We sought the biaxial strain in the (010) plane at which the density of Ga5InAs5P (Cm) reached 5.05 g/cm³ to within 0.01 g/cm³, using MACE-MPA-0+D3(BJ) calculations in MACE 0.3.16. The available runs covered -1.5, 0, +1.5 and +3 % and no other settings.

We started at 0 %, which gave 5.14 g/cm³. Because stretching a crystal usually lowers its density, and the value so far was too high, we moved to +3 %. It gave 4.95 g/cm³.

Following a straight line through the previous two runs to about +1.4 %, we ran at the nearest setting, +1.5 %, and obtained 5.05 g/cm³. This was within the tolerance, and the search ended after three runs.

For reference, the table gives every run in the order it was made.

```json
[
  {"strain (%)": 0, "density (g/cm³)": 5.14},
  {"strain (%)": 3, "density (g/cm³)": 4.95},
  {"strain (%)": 1.5, "density (g/cm³)": 5.05}
]
```